Finding the uniaxial strain along z that gives a target volume per atom for InAs (zinc blende)

The aim is the uniaxial strain along z at which InAs (zinc blende) has a volume per atom of 29.78 Å³ (tolerance 0.06 Å³). Runs were done with PBE in the unnamed plane-wave code. There are no runs outside -2.5, -2, -1.5, -1, -0.5, 0, +0.5, +1, +1.5, +2, +2.5 and +3 %, so intermediate settings cannot be checked.

First run, at −1.5 %: 29.15 Å³. Current result: too low. Stretching a crystal usually gives it more volume, so the correction points one way, and −0.5 % is the next run. It gives 29.45 Å³. A straight line through the last two runs hits the target at about +0.60 %. The nearest available setting is +0.5 %, which gives 29.74 Å³. The target was 29.78 Å³, and this result is within the tolerance, which ends the search.